To find which of 12 crystals of two elements reaches an electronic permittivity of 3.3 within 0.2, candidates are calculated in turn with PBE in VASP.

Earlier calculations provide the band gap for every candidate. These values are collected in the following table.

```
candidate	structure	band gap (eV)
LuF3	P-3m1	7.45
AlF3	ReO3 type	7.41
SiO2	P4_32_12	5.50
Ga2O3	C2/m	1.99
ZrO2	Pbcn	4.23
Rb2S	antifluorite	1.96
SiC7	P-43m	2.66
KI	CsCl type	3.24
B6P	R-3m	2.48
SiO2	Fd-3m	5.37
NaO	Immm	1.86
CsBr	rock salt	4.26
```

Previous work on crystals of two elements indicates that a larger band gap usually accompanies a lower electronic permittivity. This relation helps decide which candidate to try next.

1. For B6P, the first candidate, the result is 7.5.
2. The result lies above the target, so the next choice is AlF3, with a larger band gap of 7.41 eV. This gives 1.9.
3. The value is below the target. The next candidate therefore has a smaller band gap: SiO2 (P4_32_12), at 5.50 eV, gives 2.2.
4. As the result falls short of the target, we turn to a crystal with a smaller band gap, namely CsBr (4.26 eV), which yields 2.5.
5. Since the last result is too low, KI is chosen next for its smaller band gap of 3.24 eV. The calculation gives 3.2.

This is the crystal the search was looking for, so no further candidates need to be checked.